Goal: find which of 11 crystals of space group Cmcm has a minimum direct gap of 2.53 eV, within 0.20 eV. We calculate the minimum direct gap one candidate at a time with r2SCAN in VASP.

The table lists the formation energy of every candidate, taken from earlier calculations.

| candidate | formation energy (eV/atom) |
|---|---|
| BiPS4 | -0.297 |
| BiSbSe4 | -0.083 |
| CsLi2Cl3 | -2.136 |
| CsPbI3 | -1.341 |
| LiTaO3 | -2.769 |
| TlPbI3 | -0.912 |
| NaBF4 | -3.171 |
| NaBCl4 | -1.415 |
| NaBBr4 | -1.076 |
| CsInSe | -0.592 |
| ThCuAgS3 | -1.179 |

Within crystals of space group Cmcm, earlier results show that a higher formation energy mostly means a smaller minimum direct gap. The search relies on this rule for these crystals only.

We begin the search at NaBF4, which yields 9.48 eV. The result lies above the target. Next is TlPbI3, whose formation energy is higher (-0.912 eV/atom), and it yields 2.52 eV. This is the crystal we want, and the search ends.